For Si7Ge8Sn (F-43m), the question is at which share of Ge replaced by C the maximum zone-centre vibration frequency reaches 640.66 cm⁻¹, within 40.00 cm⁻¹. Calculations with LDA in the unnamed code answer it one run at a time. It helps to keep in mind that the calculations cover just 0, 12.5, 62.5, 87.5 and 100 %, and nothing beyond these settings.

The search opens at 87.5 %, with a result of 756.63 cm⁻¹. Since the result lies above the target and one run says nothing about the trend, a second run follows at 100 %. The result is 849.10 cm⁻¹. A linear estimate from the last two runs puts the target near 72 %. The nearest setting we can use is 62.5 %, and it yields 726.86 cm⁻¹. The last two points, joined by a straight line, suggest about 36 %. So the next run is at 12.5 %, the nearest setting, with a result of 538.02 cm⁻¹. Here the search comes up empty. The results for 12.5 % and 62.5 % lie on either side of 640.66 cm⁻¹, and there is no setting between them to try. Neither is within the tolerance, though 62.5 % is the closer one, with 726.86 cm⁻¹. Joining the two results with a straight line gives an estimate of about 40 %.